The aim is to find, among 14 crystals of space group C2 that contain phosphorus, one whose mean nearest-neighbour distance equals 2.52 Å within 0.01 Å. Candidates are calculated one at a time with PET-MAD-S 1.6, using UPET 0.3.1. For each candidate, the mean atomic mass is available in advance, as listed below.

<table>
<tr><th>candidate</th><th>mean atomic mass (u)</th></tr>
<tr><td>Al2Ga2Bi2SbP</td><td>96</td></tr>
<tr><td>Nb4As3P</td><td>78</td></tr>
<tr><td>Al2AsP</td><td>40</td></tr>
<tr><td>KInP2S7</td><td>40</td></tr>
<tr><td>Nb4P4SeS3</td><td>56</td></tr>
<tr><td>B5As2P3</td><td>30</td></tr>
<tr><td>Mg2GeSnAs2P2</td><td>56</td></tr>
<tr><td>Ta2Nb2P3N</td><td>82</td></tr>
<tr><td>Ga2In4Sb3P3</td><td>88</td></tr>
<tr><td>AlIn4As3P2</td><td>77</td></tr>
<tr><td>Sc2In2P3F3</td><td>47</td></tr>
<tr><td>In5As2P3</td><td>82</td></tr>
<tr><td>Al5As2P3</td><td>38</td></tr>
<tr><td>Ga5As2P3</td><td>59</td></tr>
</table>

Earlier results for crystals of space group C2 that contain phosphorus link a higher mean atomic mass to a larger mean nearest-neighbour distance in most cases, and the candidates are chosen accordingly. The calculation begins with Ta2Nb2P3N and yields 2.43 Å. This is below the target, so a crystal with a higher mean atomic mass is next: Al2Ga2Bi2SbP, with 96 u. It gives 2.53 Å. It is the crystal that was looked for, and the search ends here.